At which biaxial strain in the (001) plane does the density of GaSb (zinc blende) reach 5.08 g/cm³, within 0.01 g/cm³? Calculations with PBE in CP2K are used to find out. The available settings are limited to 0, +1, +2 and +3 %.

The search opens with a run at 0 %. The result is 5.25 g/cm³. +2 % comes next, because the value is too high and stretching a crystal usually lowers its density. This run gives 5.13 g/cm³. The last two runs, joined by a straight line, suggest about +2.8 %. At +3 %, the nearest setting on offer, the result is 5.08 g/cm³. Close enough to 5.08 g/cm³, so no further runs are needed.